**Which of the gallium-doped crystals has the wanted substitution energy**

Search over 16 gallium-doped crystals for a substitution energy of 0.5 eV, within 0.1 eV. Method: PET-OMat-S. Program: UPET. One candidate per run.

Change in volume per atom for each candidate, from earlier calculations:

```
candidate,crystal structure,defect,change in volume (%)
AlPt,P2_13,"Ga-doped, cell of 32 atoms",0.22
Cr3Si,Pm-3n,"Ga-doped, cell of 32 atoms",0.84
YScInN3,Imm2,"Ga-doped, cell of 30 atoms",-0.98
Zn2SeS,P6_3mc,"Ga-doped, cell of 32 atoms",0.50
Co4Si3Ge,R3,"Ga-doped, cell of 32 atoms",-0.04
La2FeCoSi2,P-4m2,"Ga-doped, cell of 24 atoms",1.32
Si9GeC2,Pm,"Ga-doped, cell of 24 atoms",1.13
SiGeN2O,Cm,"Ga-doped, cell of 30 atoms",2.37
Si3Ge2SnN8,C2,"Ga-doped, cell of 28 atoms",2.34
Si,I-43m,"Ga-doped, cell of 46 atoms",0.48
MgZn2CdO4,Amm2,"Ga-doped, cell of 32 atoms",-1.88
ZnSnSb2,I-42d,"Ga-doped, cell of 32 atoms",-1.59
C,I4_1/amd,"Ga-doped, −1% biaxial strain in the (001) plane, cell of 32 atoms",2.78
TiNbAl6,C2/m,"Ga-doped, cell of 24 atoms",-0.10
Li2CdPd,Heusler,"Ga-doped, cell of 32 atoms",1.03
Ti4AlSbC2,P-6m2,"Ga-doped, cell of 32 atoms",-0.13
```

Trend for gallium-doped crystals: larger change in volume per atom, mostly higher substitution energy. Used to guide the search.

Run 1 is Ga-doped Co4Si3Ge. Its substitution energy comes out as -0.3 eV. Below the target. A larger change in volume per atom is needed, so Ga-doped Si comes next, with 0.48 %. Its result is 0.5 eV. That matches 0.5 eV. Search done after two runs.